The aim is to identify, from 12 crystals that contain magnesium, a crystal whose maximum zone-centre phonon frequency without LO shift equals 369.1 cm⁻¹ with a tolerance of 20.0 cm⁻¹. Candidates are calculated one after another with PBEsol in the unnamed plane-wave code.

The table below gives the bulk modulus of each candidate, taken from previous calculations.

```
candidate     structure  bulk modulus (GPa)
Mg2Nb2O7           C2/m               107.3
MgNi2Ge         Heusler               143.8
MgZn4O5             I-4               139.2
MgTiN2             P3m1               188.1
MgZn5Se2S4         P3m1                69.3
Mg4TeSe2S            Pm                46.0
MgAg2SnTe3S          Cc                42.4
Mg2SnS3            Immm                69.7
Sr2MgSb2         Cmc2_1                33.2
MgZn2Cd3O6         P31m               113.4
MgGeAsP      I2_12_12_1                62.1
CaMgBiF          P4/nmm                45.6
```

For crystals that contain magnesium, earlier data suggest that the maximum zone-centre phonon frequency without LO shift is mostly higher where the bulk modulus is higher, which is used to direct the search.

The search starts with Mg2Nb2O7, yielding 909.2 cm⁻¹. Since the result lies above the target, the next candidate should have a lower bulk modulus. The choice is Sr2MgSb2 (33.2 GPa), giving 253.5 cm⁻¹. A linear estimate from the last two results suggests that the target corresponds to a bulk modulus near 46.3 GPa. The nearest remaining candidate is Mg4TeSe2S, with 46.0 GPa, which yields 335.3 cm⁻¹. As this falls short of the target, a crystal with a higher bulk modulus is chosen next: MgZn5Se2S4, with 69.3 GPa, which gives 367.7 cm⁻¹. This crystal thus satisfies the target, and the search ends after four runs in total.